We seek the strain along [1-100] under uniaxial stress at which MoS2 (P6_3/mmc) has a band gap of 1.708 eV, within 0.010 eV. The answer comes from non-SCC DFTB+LJ calculations in DFTB+. The crystal structures had been relaxed with PBE+D3(BJ) before these calculations. We can compute results at 0, +0.75, +1.5 and +2.25 %, and at no other setting.

A first run at 0 % gives 1.858 eV. The search started from an extreme setting. That run gave a value that was too high. All remaining settings therefore lie on one side. The next choice was +1.5 %, which gave 1.702 eV. The value falls within the tolerance. The search took two runs in all. Between the runs, the value should equal 1.708 eV at about +1.442 %.